The task is to find, among 9 crystals of space group F-43m that contain oxygen, one with a refractive index of 2.24 within 0.03. Candidates are calculated one after another using r2SCAN in the unnamed code. Earlier calculations give the band gap of each candidate, as listed in the table below.

\begin{tabular}{lr}
\hline
candidate & band gap (eV) \\
\hline
Mg4SiSnO8 & 3.96 \\
BaSrZrPdO6 & 1.59 \\
BaCaScTaO6 & 3.68 \\
TiGeO4 & 4.87 \\
TiSiO4 & 4.58 \\
HfSiO4 & 5.35 \\
Zn4SiSnO8 & 2.05 \\
Na4WMoO8 & 4.96 \\
CaSO4 & 5.72 \\
\hline
\end{tabular}

For crystals of space group F-43m that contain oxygen, previous calculations suggest that as the band gap rises, the refractive index tends to fall. We choose the next candidate on that basis.

1. First, HfSiO4 is calculated, giving a refractive index of 1.47.
2. The value lies below the target, and the next choice is therefore Zn4SiSnO8, with a smaller band gap of 2.05 eV. Its result is 2.02.
3. Since the value is too low, we try BaSrZrPdO6, whose band gap is smaller at 1.59 eV. The result is 2.47.

After three runs, the search stops without a match. Judging by the results so far and the rule that guided the search, the crystal we want should have a band gap between 1.59 eV and 2.05 eV, but none of the untried candidates falls in that range. The closest result was that of Zn4SiSnO8, at 2.02.